**Which of the crystals of space group R-3m has the wanted transverse speed of sound**

The task: among 12 crystals of space group R-3m, find one with a transverse speed of sound of 2.3 km/s, give or take 0.1 km/s. Each candidate is calculated separately with SevenNet-0, using SevenNet.

For each candidate, the mean nearest-neighbour distance is known from earlier calculations and is shown in the table.

| candidate | mean nearest-neighbour distance (Å) |
|---|---|
| CsNaF2 | 2.64 |
| TiCrC2 | 2.07 |
| Mg4ZnO5 | 2.13 |
| Eu2SeO | 2.74 |
| Au4Ru | 2.80 |
| KAsO2 | 2.33 |
| AlCu | 2.60 |
| Mg6ZnS7 | 2.60 |
| TiMoN2 | 2.09 |
| ErVC2 | 2.21 |
| Fe2NiPt | 2.55 |
| CoCu | 2.49 |

To choose the next candidate, we use a trend from earlier results for crystals of space group R-3m: where the mean nearest-neighbour distance is larger, the transverse speed of sound is mostly lower. We start with Mg4ZnO5, which gives 4.4 km/s. Since the result exceeds the target, the next candidate has a larger mean nearest-neighbour distance. This is CsNaF2 (2.64 Å), which gives 1.6 km/s. Using a linear estimate through the last two points, we aim for a mean nearest-neighbour distance of about 2.51 Å. That leads us to CoCu, with 2.49 Å, and the result is 2.4 km/s. That matches the target of 2.3 km/s, so the search ends with this crystal.